Searching crystals that contain molybdenum for a target formation energy

The aim is to find, among 12 crystals that contain molybdenum, one with a formation energy of -0.5844 eV/atom to within 0.0800 eV/atom. I compute the formation energy for one candidate at a time using PBE in VASP 6.6.1. For each candidate, earlier calculations provide the mean nearest-neighbour distance, which I list below.

```
candidate            mean nearest-neighbour distance (Å)
VMoC2 (Pmma)                                       2.147
FeMo2 (Fmmm)                                       2.604
ZrHfMo4 (F-43m)                                    2.838
Mo4SeS7 (R3m)                                      2.423
La2FeMoGe2 (P-4m2)                                 2.755
Ti3Al2Mo3C4 (P-3m1)                                2.225
NbV2MoO8 (Pmmm)                                    1.977
WMoO6 (P2_1)                                       1.788
MoN (P6_3/mmc)                                     2.167
HfV2MoN4 (P2/m)                                    2.141
MoB2 (P6_3/mmc)                                    1.938
Ta2W3MoN6 (Amm2)                                   2.199
```

In earlier results for crystals that contain molybdenum, candidates with a larger mean nearest-neighbour distance mostly showed a higher formation energy. I choose the next candidate accordingly.

La2FeMoGe2 is calculated first and gives -0.3847 eV/atom. Too high. A crystal with a smaller mean nearest-neighbour distance comes next, namely FeMo2 at 2.604 Å, which gives 0.0727 eV/atom. Against expectation, FeMo2 moves the result away from the target. The mean nearest-neighbour distance clearly does not tell the whole story. With the result above the target, I move to Ti3Al2Mo3C4, whose mean nearest-neighbour distance of 2.225 Å is smaller. The calculation gives -0.5582 eV/atom. The value agrees with -0.5844 eV/atom within the tolerance, so this crystal is the answer to the search.